Using PBEsol+D3(BJ)-ATM in the unnamed plane-wave code, we searched for the biaxial strain in the (111) plane giving a mean nearest-neighbour distance of 2.623 Å for HgSe (zinc blende), to within 0.003 Å. The search was limited to the settings for which runs were possible, namely -2.4, -1.2, 0, +1.2 and +2.4 %.

The first run, at -2.4 %, gave 2.603 Å.

0 % came next and gave 2.631 Å. It was chosen because the value had been too low and stretching a crystal usually moves its atoms apart.

A linear estimate from the last two runs put the target near -0.7 %, so we ran at -1.2 %, the closest setting available. It gave 2.618 Å.

No available setting reached the target of 2.623 Å within the tolerance. It lay between the results for the neighbouring settings -1.2 % and 0 %, of which -1.2 % was closer at 2.618 Å. Drawing a straight line between the two gave about -0.7 %.